### Which strain along [100] under uniaxial stress brings InBr (Cmcm) to the target volume per atom?

At which strain along [100] under uniaxial stress does the volume per atom of InBr (Cmcm) come to 32.20 Å³, within 0.02 Å³? We answer this with rev-vdW-DF2 calculations in VASP 6.6.1. We can only run the calculation at -2, -1, 0, +1 and +2 %.

The starting point is +1 %, with a result of 32.27 Å³. The value so far is too high. Since stretching a crystal usually gives it more volume, the next setting to try is −1 %, which gave 32.11 Å³. A straight line through the last two runs reaches the target at about +0.1 %. The nearest available setting is 0 %, which gives 32.20 Å³. That falls within the tolerance, which finishes the search after three runs.